The question here is which biaxial strain in the (001) plane sets the mean nearest-neighbour distance of AuSn2Pb2 (Ccc2) to 2.9009 Å, within 0.0004 Å, and we answer it with PBEsol calculations in VASP. Only the settings -1, 0, +1 and +2 % are open to calculation.

At 0 %, the first run yields 2.8923 Å. The current result is too low. It is known that stretching a crystal usually moves its atoms apart. The search accordingly steps to +1 %, where the value becomes 2.8953 Å. From a linear estimate through the last two runs, the target lies at about +2.9 %. The closest setting we can use is +2 %, which gives 2.9006 Å. With this value inside the tolerance, no further run is needed.